Finding the pressure for a set band gap in BaTiO3 (Amm2)

The task is to find the pressure that brings the band gap of BaTiO3 (Amm2) to 1.961 eV, within 0.010 eV. Each run uses PBEsol in VASP. Runs are possible at 0, 2.5, 5 and 10 GPa only.

A first run at 10 GPa returns 1.890 eV.

The opening run takes the outermost setting and falls short of the target. No setting lies further out, so the next candidate is 5 GPa. It gives 1.957 eV. The value falls within the tolerance of the target, which ends the search.